## Crystals that contain vanadium: which one has the wanted density of states near the Fermi level

The question is which of 12 crystals that contain vanadium has a density of states near the Fermi level of 0.776 states/eV per atom, within 0.020 states/eV per atom. The density of states near the Fermi level is calculated with revTPSS in VASP, one candidate at a time. Geometries were taken from a PBEsol relaxation done beforehand.

The mean atomic mass is already known for each candidate. It is listed below.

| candidate | mean atomic mass (u) |
|---|---|
| TaV2 (cubic Laves) | 94 |
| VRuN (P4/nmm) | 55 |
| Nb4VN5 (P-6m2) | 49 |
| Zr2VRu3Si3 (Amm2) | 69 |
| VPd3 (I4/mmm) | 93 |
| VNi2PtSi4 (Pm) | 59 |
| NbVCN (P4/mmm) | 42 |
| Ti2TaVSi4 (Pmm2) | 55 |
| NbVCN (R3m) | 42 |
| VMoO5 (I4mm) | 32 |
| VNi2Pd3SiGe2 (Pm) | 73 |
| HfVO4 (I-4m2) | 49 |

Among crystals that contain vanadium, a higher mean atomic mass usually goes with a higher density of states near the Fermi level. The search uses this to pick the next candidate.

The first crystal tried is NbVCN (R3m), with a density of states near the Fermi level of 0.410 states/eV per atom.

The value falls short of the target. The search moves to a higher mean atomic mass. Zr2VRu3Si3 has 69 u and gives 0.588 states/eV per atom.

This is too low. So a crystal with a higher mean atomic mass is next: VNi2Pd3SiGe2, with 73 u. It gives 0.608 states/eV per atom.

The result is below the target. The next candidate should have a higher mean atomic mass. That is VPd3, at 93 u, which gives 0.785 states/eV per atom.

The value for VPd3, 0.785 states/eV per atom, is within the tolerance. The search is complete.